### Searching crystals of three elements for a target cohesive energy

Which of 12 crystals of three elements has a cohesive energy of 5.1 eV/atom, within 0.1 eV/atom? The cohesive energy is calculated with PBEsol in VASP, one candidate at a time. All calculations use structures previously relaxed with HSE06+D3.

For guidance, the mean atomic mass of each candidate is given here.

```
candidate	structure	mean atomic mass (u)
SiSeS	P2/m	46.37
AgCN	P6mm	44.63
InBiSe3	R3m	112.14
InBiTe3	R3m	141.32
TeCO	R3m	51.87
CuCN	R3m	29.85
PNF2	Cmc2_1	20.74
CuCN	P6mm	29.85
CSO	R3m	20.02
SeCO	R3m	35.66
AuCN	R3m	74.33
InBiS3	R3m	84.00
```

Among crystals of three elements, earlier results link a higher mean atomic mass to a lower cohesive energy in most cases. The search uses this. Candidate one is InBiS3, at 3.6 eV/atom. Below the target. Next is CSO, whose mean atomic mass is lower at 20.02 u, giving 5.5 eV/atom. Drawing a straight line through the two latest points gives a mean atomic mass near 33.49 u, so SeCO (35.66 u) is next. It gives 5.2 eV/atom. With this result, the crystal sought is found after three runs.